This memo tracks a search over 15 crystals of 5 elements. Target formation energy: -2.64 eV/atom, within 0.10 eV/atom. Runs use PBE in GPAW, one crystal at a time. The table lists the mean nearest-neighbour distance for each candidate, from earlier calculations.

| candidate | structure | mean nearest-neighbour distance (Å) |
|---|---|---|
| SrMnFeAsO6 | R3 | 1.95 |
| ZrHfSiGeO8 | I-4m2 | 1.78 |
| ScZnCdCuS4 | I-4 | 2.39 |
| AlFeBiAsO6 | R3 | 1.90 |
| Cd5HgTe2SeS3 | Pm | 2.62 |
| Y2Re4SiGeC2 | Amm2 | 2.21 |
| ScGeSnSb3Te8 | Pm | 2.95 |
| KScHfSnO6 | Pm | 2.08 |
| Ba2SrHf2TiO9 | Cmmm | 2.19 |
| ZnCd2HgSe2S2 | Pm | 2.52 |
| ZnBe5Cd3Hg3S12 | P31m | 2.29 |
| CrAgMoBiO8 | I-4 | 1.85 |
| BaCaZrTiO6 | F-43m | 2.17 |
| ZnBe2Cd4HgSe8 | Cm | 2.44 |
| MgZnGaCuS4 | I-4 | 2.35 |

The choice follows a trend seen in earlier results. For crystals of 5 elements, those with a larger mean nearest-neighbour distance mostly have a higher formation energy.

Run 1 is ScGeSnSb3Te8. The formation energy comes out at -0.16 eV/atom. Too high. Next is a crystal with a smaller mean nearest-neighbour distance: ZnBe5Cd3Hg3S12, at 2.29 Å. It gives -0.59 eV/atom. Too high. We choose ZrHfSiGeO8, with a smaller mean nearest-neighbour distance of 1.78 Å. It gives -2.80 eV/atom. A linear estimate puts the target at about 1.82 Å in mean nearest-neighbour distance. The nearest candidate left is CrAgMoBiO8, with 1.85 Å. Result: -1.53 eV/atom. The search ends here without a match. The expected mean nearest-neighbour distance lies between 1.78 Å and 1.85 Å. This follows from the data collected and the rule used to pick candidates. The untried candidates all lie outside this range. ZrHfSiGeO8 came closest, with -2.80 eV/atom.